Matching a required Young's modulus within a set of crystals of space group Pmn2_1

Among 8 crystals of space group Pmn2_1, I look for a Young's modulus of 129 GPa within 6 GPa. Each candidate is calculated in turn with PET-MAD-S 1.6 in UPET.

Earlier calculations give the volume per atom for each candidate, as summarised below.

| candidate | volume per atom (Å³) |
|---|---|
| ZrTiSn2 | 21.8 |
| Mg2GaAgSe4 | 25.7 |
| ZnAg2SnS4 | 23.0 |
| IrBiS | 20.6 |
| K3AuSi3Ge | 29.4 |
| GeSn2C | 21.5 |
| Hf2SiC | 16.1 |
| Zr2SiAs | 18.5 |

For crystals of space group Pmn2_1, earlier results indicate that the Young's modulus is mostly lower where the volume per atom is larger. This guides my choice.

A first calculation for K3AuSi3Ge yields 27 GPa. Too low. A crystal with a smaller volume per atom comes next, namely ZnAg2SnS4 at 23.0 Å³, which gives 41 GPa. Since the value is too low, the next candidate should have a smaller volume per atom. I take Zr2SiAs (18.5 Å³), which yields 129 GPa. This crystal matches the target of 129 GPa within the tolerance, so it is the one I was looking for. The search took three runs.